Crystals that contain molybdenum screened for a prescribed shear modulus

From a set of 12 crystals that contain molybdenum, a crystal with a shear modulus of 92.70 GPa, allowing a deviation of 6.00 GPa, is to be found. Each candidate is calculated individually in VASP at the PBE level.

The following table lists the formation energy of every candidate, as known from earlier calculations.

```json
[
  {"candidate": "WMoSiN", "structure": "Pmm2", "formation energy (eV/atom)": -0.1068},
  {"candidate": "TaMoC2", "structure": "P4/mmm", "formation energy (eV/atom)": -0.2633},
  {"candidate": "Al3Mo2", "structure": "I4/mmm", "formation energy (eV/atom)": -0.0990},
  {"candidate": "TiMo2", "structure": "I4/mmm", "formation energy (eV/atom)": -0.1530},
  {"candidate": "TaAlWMo", "structure": "F-43m", "formation energy (eV/atom)": 0.0697},
  {"candidate": "IrMoSi", "structure": "half-Heusler", "formation energy (eV/atom)": -0.2837},
  {"candidate": "TiAlWMo", "structure": "F-43m", "formation energy (eV/atom)": -0.1255},
  {"candidate": "HfWMo2N4", "structure": "P2/m", "formation energy (eV/atom)": -0.6309},
  {"candidate": "TiMoN2", "structure": "P6_3/mmc", "formation energy (eV/atom)": -0.9541},
  {"candidate": "TaMoN2", "structure": "Pmm2", "formation energy (eV/atom)": -0.7451},
  {"candidate": "MoPb2", "structure": "P6_222", "formation energy (eV/atom)": 0.7244},
  {"candidate": "WMoSi2Ge2", "structure": "P4mm", "formation energy (eV/atom)": -0.1951}
]
```

The choice of candidates is guided by earlier results for crystals that contain molybdenum, in which a higher formation energy mostly goes with a lower shear modulus. The search starts with WMoSi2Ge2, which gives 156.46 GPa. The last result exceeds the target. A candidate with a higher formation energy is therefore calculated: TaAlWMo (0.0697 eV/atom), which yields 34.18 GPa. A linear estimate from the last two results places the target near a formation energy of −0.0570 eV/atom. The closest remaining candidate is Al3Mo2, at −0.0990 eV/atom, which yields 60.49 GPa. The last result falls short of the target. A candidate with a lower formation energy is therefore calculated: TiMo2 (−0.1530 eV/atom), which yields 86.91 GPa. The search ends here, since this crystal reaches the target of 92.70 GPa within the tolerance after four runs.